### Worked example: which of the crystals that contain zirconium has the wanted effective electron mass

There are 11 candidates, all of them crystals that contain zirconium. We want one with an effective electron mass of 0.20 mₑ, accurate to 0.03 mₑ. The calculations use revPBE, run in SIESTA 5.4.2. All crystal structures had been optimized with PBEsol before the calculations.

Before starting, we collect the minimum direct gap of each candidate. These results come from earlier calculations and appear in the table below.

```
candidate	structure	minimum direct gap (eV)
Zr3Si3N8	R3	2.5
ZrHf3S8	Pmm2	0.8
Zr3GeO8	Pmm2	2.2
ZrHf3O8	Pmm2	4.5
ZrSiC2	P6_3mc	0.9
Zr3SiO8	Pmm2	2.7
ZrSi4GeN8	F-43m	3.3
ZrZnO3	R3c	4.1
Zr3HfO8	Pmm2	4.2
Ba2ZrPbO6	P4/mmm	0.7
BaZrAl2O6	I-42m	3.1
```

For crystals that contain zirconium, earlier results link the minimum direct gap to the effective electron mass. A larger minimum direct gap mostly comes with a larger effective electron mass. The search follows this trend.

1. Step 1: calculate ZrSi4GeN8. The result is 0.31 mₑ.
2. This is too high. So we choose a crystal with a smaller minimum direct gap: BaZrAl2O6, with 3.1 eV. It gives 2.07 mₑ.
3. This is unexpected. The result for BaZrAl2O6 is further from the target, although its minimum direct gap pointed the other way. Other factors besides the minimum direct gap must matter. We carry on. We are above the target. We therefore move to a smaller minimum direct gap. The candidate Ba2ZrPbO6 has 0.7 eV and gives 0.19 mₑ.

The result agrees with the target 0.20 mₑ within the tolerance. The search ends with this crystal after three runs.